# Finding a given ionisation energy among films that contain indium

We look for an ionisation energy of 5.73 eV, within 0.07 eV, among 11 films that contain indium. Each candidate gets its own HSE06@PBE calculation in GPAW 26.7.0. The geometries used here were relaxed with PBEsol first.

We start from earlier calculations of the band gap. The table gives it for every candidate.

| candidate | crystal structure | film | band gap (eV) |
|---|---|---|---|
| GaInO3(10-10) | P6_3/mmc | 8.6 Å | 2.7 |
| Al2GaInN4(11-20) | P3m1 | 6.5 Å | 2.5 |
| In2S3(0001) | R-3c | 8.8 Å | 2.7 |
| GaIn2P3(100) | Imm2 | 4.0 Å | 2.5 |
| AlGa3In2N6(10-10) | P31m | 9.9 Å | 2.4 |
| AlInO3(11-20) | R3m | 9.7 Å | 3.0 |
| AlIn2As3(010) | Imm2 | 6.3 Å | 1.0 |
| Na2In3AgS6(010) | C2/m | 17.0 Å | 2.2 |
| Al8In2O15(0001) | – | 11 Å, In at the surface | 3.7 |
| GaInP2(110) | I-42d | 6.0 Å | 1.2 |
| InS(001) | Pnnm | 5.9 Å | 1.4 |

Earlier work on films that contain indium links band gap to ionisation energy. A larger band gap mostly comes with a higher ionisation energy. The choice of candidates follows this. We start with GaInO3(10-10), which gives 7.38 eV. This is too high. The next candidate should have a smaller band gap. AlIn2As3(010), at 1.0 eV, gives 5.33 eV. A straight line through the two latest results hits the target at a band gap of roughly 1.3 eV. The best match left is InS(001) with 1.4 eV. Its value is 5.97 eV. A straight line through the last two results puts the target at a band gap of about 1.3 eV. Of the remaining candidates, GaInP2(110) comes nearest, at 1.2 eV. It gives 5.71 eV. This is within the tolerance. The search is complete.